The task: find, among 15 crystals of four elements, a crystal whose mean nearest-neighbour distance comes within 0.04 Å of 2.11 Å. UPET 0.3.1 computes one candidate after the other with PET-OMat-S. The mean atomic mass of every candidate is already known, as the table below lists.

```
candidate	mean atomic mass (u)
Pb4TeSe2S (P4/mmm)	143
Zr3V2CN4 (R-3m)	44
CuAgAu3Sn3 (P3m1)	140
NiAgPCl (R3m)	58
TaNbVC3 (C2/m)	60
BaCaMg4P4 (P2/m)	40
TaCo4Ni3Si4 (Pm)	59
TiNbV2O8 (C2/m)	31
ScV2N2Cl (P-6m2)	35
Hf3Nb3Al6C10 (P-3m1)	50
Al2InAsP2 (Imm2)	51
Sc2TaNbAg4 (Pmm2)	99
B3SbAsP (P3m1)	43
VCr3B3C (Amm2)	31
CsLiMoS4 (F-43m)	52
```

In earlier results for crystals of four elements, candidates whose mean atomic mass is higher mostly have a mean nearest-neighbour distance that is larger. This guides which one the search tries.

The first candidate is CsLiMoS4, and its mean nearest-neighbour distance comes out at 2.52 Å.

Since the value lies above the target, we choose TiNbV2O8 for its lower mean atomic mass, 31 u. Its result is 1.98 Å.

On a straight line, the target sits at a mean atomic mass around 36 u. We pick ScV2N2Cl, whose mean atomic mass of 35 u comes closest, and obtain 2.09 Å.

The result meets the target of 2.11 Å, so this crystal is the answer.